This search looks for the pressure that gives ZnCd3Te3Se (R3m) a volume per atom of 30.15 Å³, within 0.05 Å³. All runs use PBEsol in VASP. Runs can only be done at the following settings: 0, 0.5, 1 and 1.5 GPa.

The first run, at 0 GPa, gives 31.09 Å³. We know that pressure lowers the volume per atom. With the current value too high, that points toward 1 GPa, which comes out at 30.46 Å³. A linear estimate based on the last two runs lands at about 1.49 GPa. The run at the nearest setting, 1.5 GPa, gives 30.16 Å³. This falls inside the tolerance, so the search is finished.

The table below collects every run from this page, in the order they were made.

```
pressure (GPa)  volume per atom (Å³)
0                              31.09
1                              30.46
1.5                            30.16
```